Aim: find the biaxial strain in the (110) plane at which BaTiO3 (cubic perovskite) has a mean nearest-neighbour distance of 2.1641 Å, within 0.0020 Å. Method: PBEsol, run in VASP. The choice is restricted to -3, -1.5, 0, +1.5 and +3 %.

At 0 %, the first calculation gives 2.1583 Å. The value so far is too low. Since stretching a crystal usually moves its atoms apart, the next setting is +3 %, on the side this points to. It gives 2.1695 Å. On a linear estimate the target lies at about +1.6 %. The nearest setting that can be used is +1.5 %. It gives 2.1635 Å. That is within the tolerance, so the search ends here.